**Finding a wanted mean nearest-neighbour distance among crystals of space group Fmm2**

The task is to find, among 8 crystals of space group Fmm2, one with a mean nearest-neighbour distance of 2.666 Å, to within 0.010 Å. Each candidate needs its own HSE06 calculation in the unnamed plane-wave code.

The table gives the mean atomic mass, already known, for every candidate.

```json
[
  {"candidate": "ZrHfTa2Si2", "mean atomic mass (u)": 115},
  {"candidate": "ZrTa3Si2", "mean atomic mass (u)": 115},
  {"candidate": "Cu2HgSiSe2S2", "mean atomic mass (u)": 72},
  {"candidate": "V3WSi2", "mean atomic mass (u)": 65},
  {"candidate": "Ti3MoSi2", "mean atomic mass (u)": 49},
  {"candidate": "MgAg2GeSe2S2", "mean atomic mass (u)": 67},
  {"candidate": "ZrTa2MoSi2", "mean atomic mass (u)": 101},
  {"candidate": "AlCu2Sn3", "mean atomic mass (u)": 85}
]
```

Past results for crystals of space group Fmm2 guide the search. In these crystals a higher mean atomic mass mostly means a larger mean nearest-neighbour distance. First you compute V3WSi2 and get 2.467 Å. The result lies below the target. You move to a higher mean atomic mass and pick ZrTa2MoSi2 (101 u), which yields 2.606 Å. Too low, so you choose ZrHfTa2Si2, whose mean atomic mass is higher at 115 u. The calculation gives 2.663 Å. That matches the target of 2.666 Å, and the search ends after three runs.